To find which of 12 crystals that contain mercury reaches a bulk modulus of 58.1 GPa within 2.0 GPa, calculations with PET-MAD-S 1.6 in UPET are made candidate by candidate. Listed below is the volume per atom of each candidate, taken from earlier calculations.

\begin{tabular}{lr}
\hline
candidate & volume per atom (Å³) \\
\hline
MgHg2TeSe2 (Immm) & 24.6 \\
Be4HgSe4S (Imm2) & 18.7 \\
CdHg4Te4Se (P1) & 34.2 \\
HgSnBi2 (R3m) & 38.5 \\
Zn3Cd4HgSe8 (Cm) & 26.5 \\
Zn6BeHgS8 (P3m1) & 19.7 \\
Hg3NF3 (Pm-3m) & 16.0 \\
ZnHg4S5 (R3m) & 24.7 \\
ZnHg2Te2S (Cm) & 29.6 \\
Hg2PbTeSe2 (Immm) & 27.7 \\
Zr2CdHgS6 (R32) & 22.6 \\
MgCd2HgSe4 (I-42m) & 28.4 \\
\hline
\end{tabular}

The choice is guided by earlier results for crystals that contain mercury: in these, a larger volume per atom mostly comes with a lower bulk modulus.

The first candidate is Zn6BeHgS8, and its bulk modulus comes out as 73.6 GPa. With the result above the target, ZnHg4S5 is chosen for its larger volume per atom of 24.7 Å³. It gives 57.1 GPa. The crystal thus meets the target within the tolerance, and the search ended.